Question: which share of S replaced by Br gives MnCu2SnS4 (I-42m) a lattice parameter c of 11.0241 Å, within 0.0080 Å? It is answered by runs with PBE in the unnamed code. Results can be obtained for 0, 6.25, 12.5 and 25 %, and for no other settings.

Starting at 6.25 %, the result is 10.9563 Å. That is too low, and one run alone does not show which way to go, so a second run is made at 25 %. It gives 11.0487 Å. Since the target falls between the values at 6.25 % and 25 %, 12.5 % is tried, giving 11.0266 Å. Here the result meets the target of 11.0241 Å within the tolerance, and the search is finished. Between the runs, an interpolation gives about 12.28 % for exactly 11.0241 Å.